This section determines the strain along [0001] under uniaxial stress that brings the volume per atom of Ti3Al (P6_3/mmc) to 17.27 Å³ within 0.01 Å³. The calculations use EAM in LAMMPS. Our calculations admit no settings other than -0.5, 0, +0.5 and +1 %.

The first run, at 0 %, gives 17.20 Å³. The value so far is too low. Since stretching a crystal usually gives it more volume, the next run moves to +1 %, which gives 17.29 Å³. The results at 0 % and +1 % bracket the target. We therefore calculate at +0.5 %, between them, and find 17.24 Å³. The search ends without a setting inside the tolerance. The results for +0.5 % and +1 %, which are adjacent, bracket the target 17.27 Å³. Of these, +1 % comes closest and gives 17.29 Å³. Interpolating linearly between them yields about +0.80 % for the target.

All runs from the preceding discussion appear in the table below in the order of their execution.

```json
[
  {"strain (%)": 0, "volume per atom (Å³)": 17.20},
  {"strain (%)": 1, "volume per atom (Å³)": 17.29},
  {"strain (%)": 0.5, "volume per atom (Å³)": 17.24}
]
```